This entry tracks a search for the biaxial strain in the (0001) plane that brings the volume per atom of CaLiGaAs2 (P3m1) to 20.2 Å³, within 0.1 Å³, using SevenNet-l3i5+D3(BJ) calculations in SevenNet. Calculations are available only at the following settings: -3.6, -2.4, -1.2 and 0 %.

The first run, at 0 %, gives 20.5 Å³.

The value so far is too high. Since stretching a crystal usually gives it more volume, the next setting to try is −1.2 %, which gives 20.2 Å³. At −1.2 % the result is 20.2 Å³, close enough to 20.2 Å³. The search took two runs.